## Finding a target maximum zone-centre phonon frequency without LO shift among crystals that contain arsenic

We search among 12 crystals that contain arsenic for one with a maximum zone-centre phonon frequency without LO shift of 528 cm⁻¹. A difference of 10 cm⁻¹ is allowed. Each candidate is calculated in turn with PBEsol in VASP.

Below is the volume per atom of each candidate, as found in earlier calculations.

| candidate | volume per atom (Å³) |
|---|---|
| GaIn4As4P (I-4m2) | 26.5 |
| GaTlAsP (Pmm2) | 24.7 |
| SrCaAsI (Pmm2) | 43.2 |
| GaAlAs2 (I-42d) | 22.8 |
| Al2In2AsP3 (P3m1) | 23.5 |
| Cd2As2O7 (C2/m) | 13.9 |
| BeGeAs2 (P3m1) | 19.7 |
| RuAsS (P2_1/c) | 15.9 |
| AlBSbAs (Pmm2) | 20.6 |
| Ga3AsPN (Imm2) | 17.6 |
| Al4Sb3As (Cm) | 27.6 |
| Al3SbAsP (Cm) | 24.0 |

Earlier results for crystals that contain arsenic show a pattern. Those with a larger volume per atom mostly have a lower maximum zone-centre phonon frequency without LO shift. We use this to choose the next candidate.

We begin with Al2In2AsP3 and obtain 428 cm⁻¹. The value is below the target. Next comes BeGeAs2, whose volume per atom is smaller at 19.7 Å³. The result is 528 cm⁻¹. So this is the crystal we were looking for.